**Na3ClO (Pm-3m): adjusting biaxial strain in the (111) plane to reach a chosen minimum direct gap**

Using PBEsol+D3(BJ) in GPAW 26.7.0, we look for the biaxial strain in the (111) plane at which the minimum direct gap of Na3ClO (Pm-3m) comes to 2.10 eV, with a tolerance of 0.01 eV. For this question, the available settings are -2, -1, 0, +1 and +2 %, and we cannot compute any values in between.

At 0 %, our first run yields 2.22 eV. Because the result is too high and one run gives no direction, we add a run at -1 %, which yields 2.25 eV. The last change takes us the wrong way. We therefore switch to +2 %, on the other side, and obtain 2.10 eV. This lies within the tolerance of the target, so the search ends after three runs.